# Searching crystals that contain manganese for a target density

The aim is a density of 9.701 g/cm³, within 0.300 g/cm³, among 13 crystals that contain manganese. Each candidate gets its own r2SCAN calculation in the unnamed code. Candidates and their known mean atomic mass:

```
candidate              mean atomic mass (u)
ZrMnIrSi (F-43m)                      91.62
Mn2FeCo2Ni2Cu (P4mm)                  58.06
Mn2ZnO6 (P-31m)                       30.14
Zr3Mn3Ir3Si2Ge (Imm2)                 95.33
Mn2Ni3Ir3 (P4mm)                     107.83
MnHg (CsCl type)                     127.76
MnFe2Ni12Pt (R-3m)                    66.63
MnF2 (P4_2/mnm)                       30.98
Ti3NbMn4 (Pmmm)                       57.03
MnCO3 (R-3c)                          22.99
MnNi2Sb (Heusler)                     73.52
MnPd2Ge (Heusler)                     85.10
MnNi6Pt (P4/mmm)                      75.27
```

Within crystals that contain manganese, earlier results mostly pair a higher mean atomic mass with a higher density. The selection follows this.

First candidate: MnHg, with a density of 11.491 g/cm³. The result lies above the target, so the search moves to a lower mean atomic mass. Mn2Ni3Ir3, at 107.83 u, gives 14.200 g/cm³. This goes the wrong way, with Mn2Ni3Ir3 further from the target than the previous candidate. More than mean atomic mass matters here, and the search carries on. With the value too high, Mn2FeCo2Ni2Cu comes next for its lower mean atomic mass of 58.06 u, and it gives 8.289 g/cm³. The linear estimate from the last two results is a mean atomic mass of about 69.95 u. Of the crystals left, MnFe2Ni12Pt, at 66.63 u, is nearest, and it gives 9.854 g/cm³. This is the crystal we were looking for, so the search stops here.